# Finding the biaxial strain in the (100) plane that gives Cu2HgGeS4 (I-42m) a specified density

This problem asks for the biaxial strain in the (100) plane that brings the density of Cu2HgGeS4 (I-42m) to 5.605 g/cm³, within 0.008 g/cm³. Each run is an r2SCAN calculation in the unnamed plane-wave code. Only the settings -2, -1, 0, +1 and +2 % are available for the runs.

At 0 %, the first calculation yields 5.516 g/cm³. The current value is too low. It is known that stretching a crystal usually lowers its density, so the search continues with −1 %, which yields 5.557 g/cm³.

Taking the last two runs and assuming a straight line, the target is expected near −2.2 %. The nearest possible setting is −2 %, and it gives 5.600 g/cm³. The target is thus met within the tolerance, and the search concludes after three runs.